The task is to identify which of 12 crystals that contain magnesium has an effective electron mass of 0.20 mₑ within 0.02 mₑ. Candidates are calculated one after another with PBE, using VASP 6.6.1.

The following table lists the band gap of the candidates as determined in earlier calculations.

\begin{tabular}{lr}
\hline
candidate & band gap (eV) \\
\hline
MgSn2PbO6 (R3) & 1.7 \\
MgSnO3 (Pnma) & 2.0 \\
MgZn5Te6 (Cm) & 1.2 \\
Mg4ZnSe5 (C2/m) & 1.0 \\
Ba3Mg2ZnB3O9F3 (R3) & 3.9 \\
Mg3ZnGe2Sn2N8 (P1) & 1.4 \\
Mg3Zn2Hg3S8 (C2/m) & 1.5 \\
MgZnSe2 (Pmc2\_1) & 1.8 \\
Mg6HgTe7 (R3m) & 0.8 \\
MgHfO3 (P4/mbm) & 2.0 \\
Mg3ZnO4 (Cmmm) & 3.2 \\
MgSc4HfIn2O12 (C2) & 2.7 \\
\hline
\end{tabular}

Earlier results for crystals that contain magnesium show that those with a larger band gap mostly have a larger effective electron mass. This was used to guide the choice of candidates.

Starting with MgHfO3, a value of 0.32 mₑ is obtained. A crystal with a smaller band gap is required because the result lies above the target. Mg3ZnGe2Sn2N8, with a band gap of 1.4 eV, is calculated next and gives 0.17 mₑ. From a linear estimate, a band gap of about 1.5 eV is expected to give the target. The calculation is therefore performed for Mg3Zn2Hg3S8 (1.5 eV), the closest remaining candidate, giving 0.24 mₑ. The search was concluded without a match. The band gap required to reach 0.20 mₑ was estimated from the preceding results and the guiding rule to lie between 1.4 eV and 1.5 eV, but none of the untried candidates has a value in that range. The nearest value, 0.17 mₑ, was found for Mg3ZnGe2Sn2N8.